InTl2I3 (Cmmm): band gap against pressure

Runs in VASP with LAK are used to find the pressure at which the band gap of InTl2I3 (Cmmm) comes to 0.61 eV, to within 0.05 eV. Crystal structures were relaxed with PBEsol before these calculations. The available settings are 0, 1.5, 3 and 4.5 GPa, and no others.

Starting at 3 GPa, the value comes out at 0.71 eV. The value is above the target. With only one run the direction is unclear, so 1.5 GPa is tried next, giving 0.98 eV. That moved away from the target, so the search turns back to 4.5 GPa. It gives 0.46 eV. No available setting reaches 0.61 eV within the tolerance. The target sits between the neighbouring settings 3 GPa and 4.5 GPa, and a straight line between their results meets it at about 3.6 GPa. The nearer of the two is 3 GPa, which gives 0.71 eV.